We have 11 crystals that contain nitrogen and want one with a density of 5.445 g/cm³, allowing 0.200 g/cm³. Calculations with PET-OMat-S in UPET 0.3.1 are made for one candidate at a time.

The following table gives the mean atomic mass of all candidates, known before the search begins.

| candidate | mean atomic mass (u) |
|---|---|
| ZrHfRuN3 (P3m1) | 69 |
| HfNb2CN2 (Imm2) | 67 |
| Ti3N (P6_322) | 39 |
| Ti2Ta2VN5 (P-6m2) | 58 |
| VWN2 (Pmn2_1) | 66 |
| Zr5HfCN5 (P3m1) | 60 |
| CaHfN2 (P4/nmm) | 62 |
| Si2GeN4 (R3m) | 26 |
| Hf2Ti2CN3 (R3m) | 63 |
| Co3InN (Pm-3m) | 61 |
| AlGa2SbN4 (P-42m) | 43 |

We let earlier results for crystals that contain nitrogen guide the choice. In those, a higher mean atomic mass mostly came with a higher density.

We begin with ZrHfRuN3, for which the calculation gives 10.317 g/cm³. This is too high, so we turn to a crystal with a lower mean atomic mass: Ti3N, whose mean atomic mass is 39 u. It gives 4.730 g/cm³. Joining the last two results by a straight line, we expect the target at a mean atomic mass near 43 u. The closest remaining candidate is AlGa2SbN4 (43 u), which gives 5.410 g/cm³. This value is within the tolerance, so this crystal is the one we wanted.